A search over the share of Se replaced by S for a desired volume per atom in PbSe (rock salt)

At which share of Se replaced by S does the volume per atom of PbSe (rock salt) come to 29.41 Å³, within a tolerance of 0.10 Å³? Calculations with PBEsol, carried out in CP2K 2026.2, are used to answer this. Runs were possible at 0, 25, 50, 75 and 100 % only, and the discussion below is confined to these settings.

A first run is made at 100 %, yielding 26.65 Å³.

With the initial run placed at the end of the range and its result lying below the target, every remaining candidate setting lies on a single side. Of these, 75 % is taken next, and it gives 27.39 Å³.

Linear estimation from the two latest runs suggests a setting of about 7 %. The nearest available choice, 0 %, is calculated next and yields 29.48 Å³.

As this value is within the tolerance of the target, the search is concluded, having required three runs in total.